Goal: one of 14 crystals of space group P-6m2 with a mean nearest-neighbour distance of 2.64 Å, within 0.02 Å. Candidates are calculated singly with MACE-MPA-0 in MACE 0.3.16.

The candidates and their known mean atomic mass are as follows.

| candidate | mean atomic mass (u) |
|---|---|
| Cu3Au | 96.9 |
| BaSrPt2O6 | 71.1 |
| MnFe2Pd | 68.3 |
| CoRe6Mo | 159.0 |
| RbCa4AsO3 | 41.0 |
| CuAu2Sn3 | 135.6 |
| Co4SnP | 64.2 |
| GaFe2Si | 52.4 |
| Zn3Pt | 97.8 |
| Al2GaInO6 | 33.5 |
| NdAuIrSi3 | 102.9 |
| Cr3Fe3Sn2 | 70.1 |
| AlGaIn2S6 | 51.9 |
| La2CuP2Se | 80.4 |

The choice follows what earlier results show for crystals of space group P-6m2, namely that the mean nearest-neighbour distance tends to rise with the mean atomic mass.

The search begins with Al2GaInO6. Its mean nearest-neighbour distance is 1.99 Å. Too low, so I move to a higher mean atomic mass and pick CuAu2Sn3 (135.6 u). The result is 2.75 Å. The result is above the target. Next is NdAuIrSi3, with a lower mean atomic mass of 102.9 u, which gives 2.64 Å. That matches the target of 2.64 Å within the tolerance, and I stop after three runs.